We wish to know the thickness of a film with (110) faces at which the electron affinity of LiCl (rock salt) comes to 1.49 eV, give or take 0.01 eV. Calculations with PBEsol, carried out in the unnamed plane-wave code, will settle the question. Runs are available at 3.6, 8.9, 14.3 and 19.7 Å only, so the answer must be sought among these settings.

We begin at 8.9 Å and obtain 1.54 eV. Too high so far. To learn which way the value moves, we add a run at 19.7 Å, which yields 1.47 eV. Since the target falls between the values found at 8.9 Å and 19.7 Å, we try 14.3 Å, which sits between them, and obtain 1.49 eV. The value is now close enough to 1.49 eV, and no further runs are needed.